The aim was to find, among 12 crystals of space group P-42_1m that contain oxygen, one whose formation energy is -1.99 eV/atom to within 0.04 eV/atom, calculating candidates one after another with r2SCAN in the unnamed code.

Earlier calculations give the volume per atom of each candidate, listed below.

```
candidate   volume per atom (Å³)
WMoO4                       11.1
GeSnO4                      10.7
Lu2Si3N4O3                  11.4
HfWO4                       11.9
HfGeO4                      10.9
TaWO4                       11.5
WO3                         13.9
HfSnO4                      12.4
RuWO4                       10.8
Ti2Sn3O10                   11.4
MgTaNbO6                    11.4
AlGaTeO6                    10.0
```

Among crystals of space group P-42_1m that contain oxygen, a larger volume per atom has mostly gone with a lower formation energy in earlier results, and this guides which candidate to try.

1. Starting with HfWO4, we obtain -2.75 eV/atom.
2. The result is under the target, so the next choice was AlGaTeO6, with its smaller volume per atom of 10.0 Å³. It gives -2.02 eV/atom.

The result falls within the tolerance, so this is the crystal the search was looking for.